Which of these 8 crystals that contain aluminium has a mean nearest-neighbour distance of 2.71 Å, within 0.04 Å? I calculate the mean nearest-neighbour distance one candidate at a time, with PBE+D3(BJ) in VASP 6.6.1. Each candidate with its known mean atomic mass:

```
candidate	structure	mean atomic mass (u)
Al3GaB4As4N4	P-6m2	34.35
InAlSb2	R3m	96.33
K2Al2Se3S	P3m1	50.14
Al4As3P	Cm	45.46
AlB2As3	Amm2	45.56
AlB5Sb3N3	C2	40.69
AlH3O3	P2_1/c	11.14
AlSb	wurtzite	74.37
```

Earlier results for crystals that contain aluminium show that those with a higher mean atomic mass mostly have a larger mean nearest-neighbour distance. I use this to choose candidates.

Starting with AlH3O3: 1.11 Å. That is below the target. Next is InAlSb2, with a higher mean atomic mass of 96.33 u. Result: 2.71 Å. That matches 2.71 Å, so the search ends here.